At which pressure does the density of AlBN2 (Pmm2) come to 2.506 g/cm³, to within 0.020 g/cm³? We answer this question with rVV10 calculations in the unnamed plane-wave code. Runs may be carried out at 0, 1.5, 3, 4.5 and 6 GPa, and at no other settings.

At 0 GPa, the initial run gives 2.407 g/cm³. We know from physics that pressure raises the density. With the present value too low, the appropriate next setting is 3 GPa, and the calculation there gives 2.594 g/cm³. A straight line through the last two runs reaches the target at about 1.6 GPa. The nearest available setting is 1.5 GPa, which gives 2.511 g/cm³. This lies within the tolerance of the target, and the search ends here after three runs.